**Which of the crystals that contain titanium has the wanted formation energy**

One candidate at a time, PBEsol calculations in VASP 6.6.1 give the formation energy of 11 crystals that contain titanium until one reaches -3.325 eV/atom, within 0.050 eV/atom. Candidates and their mean nearest-neighbour distance, from earlier calculations:

```
candidate          mean nearest-neighbour distance (Å)
Ti4CN (I-4m2)                                   2.0567
ZrTiO4 (P2_1)                                   1.9861
TiAl2Pt (Pmn2_1)                                2.6858
Ti3Mo3Si4 (Amm2)                                2.4856
Ti2AlPt (I4/mmm)                                2.7079
HfTiCu2Ge2 (I4mm)                               2.5546
TiV2Si6 (C222)                                  2.4880
Ti2NbN3 (Immm)                                  2.1070
Zr3Ti3C4 (P3m1)                                 2.1693
Ti5Al10Ru (P4mm)                                2.7327
TiRu5W4 (P4/mmm)                                2.6751
```

Among crystals that contain titanium, those with a larger mean nearest-neighbour distance mostly have a higher formation energy, according to earlier results. The choice follows that. First up: TiAl2Pt. Result: -0.720 eV/atom. Above target, so ZrTiO4 is chosen for its smaller mean nearest-neighbour distance of 1.9861 Å. It yields -3.325 eV/atom. That matches -3.325 eV/atom within the tolerance, so this is the crystal.